For GeBi4Te7 (P-3m1), the biaxial strain in the (0001) plane that gives a density of 7.287 g/cm³, within 0.010 g/cm³, is sought with rev-vdW-DF2 calculations in VASP 6.6.1. Runs can be made at 0, +1, +2 and +3 % and at no other settings.

A first calculation at 0 % yields 7.476 g/cm³. It is known that stretching a crystal usually lowers its density. With the current value too high, the next setting is +2 %, giving 7.346 g/cm³. On a straight line through the last two points, the target lies at about +2.9 %. A run at the nearest setting, +3 %, gives 7.285 g/cm³. That is close enough to 7.287 g/cm³, within tolerance, so no further run is made.